The aim is to find the biaxial strain in the (001) plane at which the strain normal to the plane of Mg2As2O7 (C2/m) reaches -1.6 %, within 0.2 %. Calculations with PBE in VASP answer this. Runs could be carried out at -2, -1, +1 and +2 % and at no other setting.

The first run, at -1 %, gives 0.9 %. It is known that a crystal that is stretched in a plane usually gets thinner across it. With the current value too high, this fixes the side on which the next setting lies. The run at +2 % gave -1.7 %. The target was -1.6 %, and this result lies within the tolerance. The search therefore ends. Between the runs, the value -1.6 % is crossed at about +1.88 %, according to interpolation.